The task is to find the biaxial strain in the (001) plane at which Pt4SiGe3 (Pm) has a density of 11.65 g/cm³, within 0.01 g/cm³. The calculations use PBE in VASP. Runs are possible only at -3.6, -2.4, -1.2 and 0 %.

The first run, at 0 %, gives 11.60 g/cm³.

So far the value is too low. It is known that stretching a crystal usually lowers its density. This points to -2.4 % as the next setting. The result is 11.69 g/cm³.

A linear estimate from the last two runs puts the target at about -1.3 %. The closest setting on offer is -1.2 %. It gives 11.65 g/cm³.

The result is close enough to the target. No further runs are needed.